# Screening of crystals of four elements for a target maximum zone-centre phonon frequency without LO shift

Of 14 crystals of four elements, one is sought whose maximum zone-centre phonon frequency without LO shift comes to 693.48 cm⁻¹, within 20.00 cm⁻¹. Each candidate is calculated in turn with r2SCAN in VASP.

The mean atomic mass of the candidates, known in advance, is listed below.

<table>
<tr><th>candidate</th><th>structure</th><th>mean atomic mass (u)</th></tr>
<tr><td>Y2ScAlN4</td><td>Cmmm</td><td>38.22</td></tr>
<tr><td>CsMg4As2P</td><td>P4/mmm</td><td>51.37</td></tr>
<tr><td>Al2Ga2SbN3</td><td>Pm</td><td>44.65</td></tr>
<tr><td>TlCu2BSe4</td><td>I-4</td><td>82.27</td></tr>
<tr><td>MgCd2Te2Se</td><td>P3m1</td><td>97.22</td></tr>
<tr><td>MgBePb2As4</td><td>I-4</td><td>93.43</td></tr>
<tr><td>GaIn2SbN2</td><td>Imm2</td><td>74.86</td></tr>
<tr><td>AlGaInAs3</td><td>P3m1</td><td>72.72</td></tr>
<tr><td>Al2GaIn3Sb6</td><td>P-4m2</td><td>99.89</td></tr>
<tr><td>MgHg2Te2Se</td><td>P3m1</td><td>126.61</td></tr>
<tr><td>Lu3YNi4Sb4</td><td>P-43m</td><td>111.30</td></tr>
<tr><td>TiAlIrRu</td><td>P4mm</td><td>92.03</td></tr>
<tr><td>CsKCdSe2</td><td>P-4m2</td><td>88.47</td></tr>
<tr><td>AlInSbAs</td><td>P3m1</td><td>84.62</td></tr>
</table>

Earlier results for crystals of four elements show that those with a higher mean atomic mass mostly have a lower maximum zone-centre phonon frequency without LO shift. This guides the choice among the candidates. The search starts with GaIn2SbN2, which gives 539.50 cm⁻¹. This is too low, so the next candidate has a lower mean atomic mass: CsMg4As2P, at 51.37 u. It gives 325.93 cm⁻¹. Against the rule of thumb, CsMg4As2P moved the result away from the target. The mean atomic mass alone does not decide the outcome. To raise the result, a crystal with a lower mean atomic mass is taken: Y2ScAlN4 (38.22 u). Its result is 679.55 cm⁻¹. This crystal meets the target of 693.48 cm⁻¹ within the tolerance and is the one that was looked for.